We sought, among 9 crystals that contain silicon, a crystal with a maximum zone-centre phonon frequency without LO shift of 431.99 cm⁻¹ to within 3.00 cm⁻¹. Candidates were calculated one after another with PET-OMat-S+D3(BJ) using UPET 0.3.1. As a starting point, the table below lists the volume per atom of each candidate as obtained in earlier calculations.

| candidate | volume per atom (Å³) |
|---|---|
| CrSi2 (P6_422) | 11.45 |
| WMo2Si6 (C222) | 13.10 |
| SiSnSe2S2 (Pm) | 22.25 |
| MgSiN2 (R3m) | 10.78 |
| WSi2 (P6_422) | 13.20 |
| Si3Ge6Sn5 (R3m) | 26.53 |
| Hf3Si3P8 (C2) | 19.26 |
| W2MoSi6 (C222) | 13.14 |
| MoSi2 (P6_422) | 13.07 |

Among crystals that contain silicon, a larger volume per atom has mostly been found together with a lower maximum zone-centre phonon frequency without LO shift in earlier results, and the selection of candidates was guided accordingly.

The first candidate, WMo2Si6, gives a maximum zone-centre phonon frequency without LO shift of 436.97 cm⁻¹.

As the result exceeds the target, we turned to a crystal with a larger volume per atom, namely WSi2 (13.20 Å³), which yields 434.81 cm⁻¹.

With 434.81 cm⁻¹, WSi2 meets the target of 431.99 cm⁻¹ after two runs.